### The mean nearest-neighbour distance of crystals that contain cadmium and the search for a target value

Among 14 crystals that contain cadmium, the aim was to find one with a mean nearest-neighbour distance of 2.7218 Å, within 0.0300 Å. Each candidate was calculated separately with SevenNet-0 in SevenNet 0.13.0.

The following table lists the candidates with their mean atomic mass, which did not need to be calculated.

```json
[
  {"candidate": "Zn3CdO4", "structure": "Cm", "mean atomic mass (u)": 46.6},
  {"candidate": "ZnCdSnO4", "structure": "Pmma", "mean atomic mass (u)": 51.5},
  {"candidate": "Ti2CdSnO6", "structure": "R3", "mean atomic mass (u)": 42.3},
  {"candidate": "MgCd2Te3", "structure": "P3m1", "mean atomic mass (u)": 105.3},
  {"candidate": "Ca2ZnCdO4", "structure": "P4/mmm", "mean atomic mass (u)": 40.2},
  {"candidate": "La2CdS4", "structure": "spinel", "mean atomic mass (u)": 74.1},
  {"candidate": "In2Cd", "structure": "antifluorite", "mean atomic mass (u)": 114.0},
  {"candidate": "Cd2GeSnO6", "structure": "R3", "mean atomic mass (u)": 51.2},
  {"candidate": "Cd2PbTe2Se", "structure": "Imm2", "mean atomic mass (u)": 127.7},
  {"candidate": "ZnCdO2", "structure": "P3m1", "mean atomic mass (u)": 52.4},
  {"candidate": "Y2CdS4", "structure": "spinel", "mean atomic mass (u)": 59.8},
  {"candidate": "CdSiP2", "structure": "I-42d", "mean atomic mass (u)": 50.6},
  {"candidate": "TaVCdO6", "structure": "Cm", "mean atomic mass (u)": 48.9},
  {"candidate": "CdFeCo2", "structure": "Heusler", "mean atomic mass (u)": 71.5}
]
```

Among crystals that contain cadmium, a higher mean atomic mass had mostly come with a larger mean nearest-neighbour distance in earlier results, so this trend was followed when picking candidates.

1. I started with CdSiP2, which gave 2.3479 Å.
2. Since the result was below the target, I moved to a higher mean atomic mass and took La2CdS4 (74.1 u). This gave 2.7237 Å.

This met the target: La2CdS4 gave 2.7237 Å, and two runs had been needed in total.